The question is at which share of S replaced by Se the lattice parameter c of NbWS4 (Pm) reaches 6.17 Å, within 0.02 Å. Calculations with PBE+D3(BJ) in VASP 6.6.1 answer it. No settings other than 0, 25, 50, 75 and 100 % were accessible to the calculations.

The search starts at 50 %, which gives 6.37 Å. The value exceeds the target, and the way to go is not yet known. A run at 75 % gives 6.47 Å. The direction was wrong, so 25 %, on the other side, is tried next. It gives 6.32 Å. The last step went the right way but not far enough, so the next run is at 0 %. It gives 6.17 Å. This lies within the tolerance, and the search ends after four runs.